Let's find a crystal among 10 point defects in crystals that contain aluminium whose maximum gap near the Fermi level is 1.500 eV, within 0.040 eV. We run Quantum ESPRESSO 7.5 with PBE on one candidate at a time.

Each candidate's distance to the site's neighbours is already known from earlier calculations, and the table collects them:

| candidate | crystal structure | defect | mean distance to neighbours (Å) |
|---|---|---|---|
| GaAl3N4 | Pmc2_1 | In-doped, cell of 32 atoms | 2.11 |
| YAlO3 | P3m1 | 8.33% N | 1.84 |
| Al5GaAsP5 | Cm | 20% S | 2.42 |
| Al4GaP5 | R3m | Cd-doped, cell of 30 atoms | 2.54 |
| AlP | zinc blende | N-doped, cell of 32 atoms | 2.01 |
| Ga3AlN4 | P3m1 | C-doped, cell of 32 atoms | 1.98 |
| ScAlCl6 | R-3 | Ge-doped, cell of 32 atoms | 2.48 |
| CdAl2O4 | spinel | Cu-doped, cell of 28 atoms | 2.01 |
| Al5GaAs3P3 | Cm | Sb-doped, cell of 24 atoms | 2.60 |
| AlInP2 | R3m | Pb-doped, cell of 28 atoms | 2.70 |

Earlier results give a useful rule for point defects in crystals that contain aluminium: where the distance to the site's neighbours is larger, the maximum gap near the Fermi level is mostly smaller. We let this guide the choice.

1. The first candidate is Cd-doped Al4GaP5, which gives 1.370 eV.
2. With the value below the target, Al5GaAsP5 with 20% S is tried next for its smaller distance to the site's neighbours of 2.42 Å. The result is 1.495 eV.

This is the crystal we were looking for, so the search ends here.